Choice of biaxial strain in the (0001) plane for a required mean nearest-neighbour distance in TiMoS4 (P-6m2)

For TiMoS4 (P-6m2), which biaxial strain in the (0001) plane gives a mean nearest-neighbour distance of 2.398 Å within 0.002 Å? Calculations with PBE+D3(BJ) in GPAW answer this. Runs are possible at -4.5, -3, -1.5 and 0 % only.

We begin at 0 % and get 2.410 Å. Current result: too high. From physics, stretching a crystal usually moves its atoms apart. So the search moves to −1.5 %. Result: 2.398 Å. The target was 2.398 Å. This result is within the tolerance, so the search stops.